Which of 13 films with (010) faces has an ionisation energy of 7.76 eV, within 0.10 eV? The ionisation energy is calculated with PBEsol in the unnamed plane-wave code, one candidate at a time. Known values of the band gap, from earlier calculations, are listed for each candidate below.

```
candidate          crystal structure    film  band gap (eV)
ZnCdTe2(010)                      Cm  11.1 Å          1.474
GeTe2O6(010)                  P2_1/c  10.3 Å          2.575
ZnBe2CdTe3Se(010)                 Cm   8.2 Å          2.114
Cs2CuAuO2(010)                  C2/m  11.6 Å          0.901
MgVO3(010)                      Cmcm  20.3 Å          0.636
HfTiO4(010)                       Pc   4.9 Å          3.419
Ga5AsP4(010)                      Cm   5.8 Å          0.263
MgHgS2(010)                       Cm  10.3 Å          1.680
K2BiSbTe4(010)                  C2/m   8.9 Å          1.196
MgZn3O4(010)                      Cm   4.9 Å          1.882
Sc2AlInN4(010)                    Cm   6.3 Å          0.966
GaIn3As4(010)                     Cm   8.5 Å          0.923
ZnHg3Te2Se2(010)                  Cm   4.4 Å          1.411
```

Among films with (010) faces, a larger band gap mostly goes with a higher ionisation energy, according to earlier results. The search uses this as a guide.

The first calculation, for MgZn3O4(010), gives 5.80 eV.

The value lies below the target, so the next candidate needs a larger band gap. HfTiO4(010), with 3.419 eV, gives 7.76 eV.

The result meets the target value 7.76 eV. This crystal is the one sought, found after two runs.